Using PBE+D3(BJ) in ABINIT, we search for the biaxial strain in the (100) plane at which the density of Hg3TeS2 (C2) equals 8.07 g/cm³ to within 0.02 g/cm³. Here the choice is limited: a run can be performed at 0, +1.2, +2.4 and +3.6 %, and at no other setting.

The search opens with a run at +1.2 %, which gives 8.31 g/cm³. So far the result is too high. Physics tells us that stretching a crystal usually lowers its density, and following that hint we move to +3.6 %, where the value comes out at 8.08 g/cm³. This meets the target of 8.07 g/cm³ within the tolerance, which brings the search to an end.